Biaxial strain in the (0001) plane and the minimum direct gap of AlN (wurtzite)

For AlN (wurtzite), the question was at which biaxial strain in the (0001) plane its minimum direct gap would equal 3.70 eV, within 0.04 eV. It was answered with PBEsol+D3 calculations run in PySCF. The structures used here had first been relaxed with PBEsol. No runs were possible at settings other than -2, -1, 0, +1 and +2 %.

A first run was made at 0 %, giving 4.13 eV. The value was above the target. With only one run the direction was unknown, so a second run followed at −2 %, giving 4.48 eV. From the last two runs, a linear estimate placed the target near +2.5 %. The closest setting that could be used was +2 %, where the value was 3.71 eV. The result matched the target of 3.70 eV within the tolerance, and no further runs were made.

The runs described above are collected in the table below, in the order in which they were performed.

```
strain (%),minimum direct gap (eV)
0,4.13
-2,4.48
2,3.71
```